Which of the crystals of space group Pm that contain nitrogen has the wanted transverse speed of sound

Which of 8 crystals of space group Pm that contain nitrogen has a transverse speed of sound of 7.611 km/s, within 0.200 km/s? The transverse speed of sound is calculated for one candidate at a time. The calculations use PBEsol in the unnamed plane-wave code. Each candidate's volume per atom comes from an earlier calculation. The table gathers these values.

```
candidate   volume per atom (Å³)
YAl2GaN4                   12.38
Zr2HfSi3N8                 13.06
Y3AlN4                     15.36
Al2GaB5N8                   7.67
GaIn2B5N8                   9.24
SiC3N4                      7.42
Y2ScGaN4                   14.95
GaIn3N4                    14.38
```

For crystals of space group Pm that contain nitrogen, earlier results link two properties. When the volume per atom is larger, the transverse speed of sound is mostly lower. The search follows this trend. Start with GaIn2B5N8. The calculation gives 3.757 km/s. That is too low. So the next crystal should have a smaller volume per atom. The choice is SiC3N4, with a volume per atom of 7.42 Å³. It gives 7.664 km/s. That is close enough to 7.611 km/s. So this crystal is the answer. It took two runs.